Which pressure gives PdO (P4_2/mmc) a lattice parameter a of 2.923 Å, within 0.006 Å? To find out, we ran PBEsol calculations in VASP 6.6.1 at several settings. We were able to run the calculations at 0, 5, 10 and 15 GPa, and at no other settings.

A first calculation at 0 GPa gives a value of 3.035 Å. With the value too high, the choice of the next setting follows from the fact that pressure usually shortens the lattice parameters. Accordingly, 5 GPa is tried next, and it yields 2.995 Å. Based on a linear estimate through the last two runs, the target should lie at about 14.0 GPa. At 15 GPa, the nearest available setting, the result is 2.923 Å. The result is close enough to the target of 2.923 Å, and the search stops after three runs.